It is to be determined at which pressure the lattice parameter a of LaYCuS4 (I4mm) reaches 4.1007 Å, within 0.0100 Å. This is answered by calculations with PET-MAD-S 1.6 in UPET. Calculations can be performed only at 0, 5, 10, 15 and 20 GPa.

The initial setting is 0 GPa, for which the calculation gives 4.3052 Å. Because pressure usually shortens the lattice parameters and the current value is too high, 5 GPa is chosen for the next run. It yields 4.2202 Å.

From a linear estimate based on the last two results, the target is expected near 12.0 GPa. The closest setting that can be used is 10 GPa, where 4.1534 Å is obtained. The last two runs are joined by a straight line, which meets the target at roughly 13.9 GPa. A run at 15 GPa, the nearest available setting, yields 4.0964 Å. The search therefore ends, the target of 4.1007 Å having been reached within the tolerance after four runs.